Screening sheets that contain zirconium by work function

The task: among 9 sheets that contain zirconium, find one with a work function of 5.17 eV, within 0.04 eV. Each candidate is calculated in turn with PBE+D3(BJ) in the unnamed plane-wave code.

The mean nearest-neighbour distance of every candidate is known from earlier calculations. Here they are.

| candidate | form | mean nearest-neighbour distance (Å) |
|---|---|---|
| Zr3SnS8 | 2 layers | 2.568 |
| ZrHfTaSe6 | single layer | 2.633 |
| ZrTiSe4 | single layer | 2.591 |
| ZrHf2Nb2S10 | single layer | 2.506 |
| ZrHfTe2Se2 | 4 layers | 2.741 |
| ZrTiTe4 | 2 layers | 2.796 |
| ZrTi2SnTe8 | single layer | 2.802 |
| ZrSnSe4 | 2 layers | 2.693 |
| Zr2HfTaS8 | 2 layers | 2.498 |

Among sheets that contain zirconium, a larger mean nearest-neighbour distance mostly goes with a smaller work function. Earlier results show this. We use it to pick the next candidate.

The search begins with ZrHfTaSe6. It gives 4.93 eV. Below target, so the search turns to a smaller mean nearest-neighbour distance. Zr3SnS8 has 2.568 Å and gives 6.51 eV. The linear estimate is a mean nearest-neighbour distance of about 2.623 Å. Nearest among the rest is ZrTiSe4, with 2.591 Å. Its result is 5.32 eV. The search ends here without a match. From the results so far and the rule behind the search, the wanted crystal should have a mean nearest-neighbour distance between 2.591 Å and 2.633 Å. None of the untried candidates falls in that range. The closest result came from ZrTiSe4, at 5.32 eV.